The aim is to find the share of Ga replaced by In at which the lattice parameter c of Ga3AlN4 (Pmc2_1) reaches 5.549 Å, within 0.020 Å. This is determined by calculations with MACE-MPA-0 in MACE. Runs can be performed at 0, 50, 83.3 and 100 %, and at no other setting.

The first run, at 100 %, gives 5.605 Å.

The first run used the extreme setting at one end of the available range, and its value was already too high. Only settings on one side of it could therefore bring the value down, and the next run used 50 %, which gave 5.416 Å.

From a straight line through the two latest runs, the target lies at about 85 %. The nearest setting available is 83.3 %. It gives 5.555 Å.

This meets the target within the tolerance. In total, three runs were needed.